### What pressure gives GeBi2Te2S2 (Imm2) the lattice parameter b we are after

The question was at which pressure the lattice parameter b of GeBi2Te2S2 (Imm2) reaches 5.97 Å, to within 0.01 Å. I've tried to answer it with PET-MAD-S 1.6 calculations in UPET 0.3.1. Bear in mind that the only settings available for runs are 0, 2, 4 and 6 GPa.

At 0 GPa, the starting point, the result was 6.20 Å.

So far the value had come out too high. As pressure usually shortens the lattice parameters, the sensible next step was 4 GPa, and that run gave 6.03 Å.

A straight line through the last two runs reaches the target at about 5.4 GPa. The nearest available setting is 6 GPa, which gave 5.97 Å.

That falls within the tolerance, so no further runs were needed.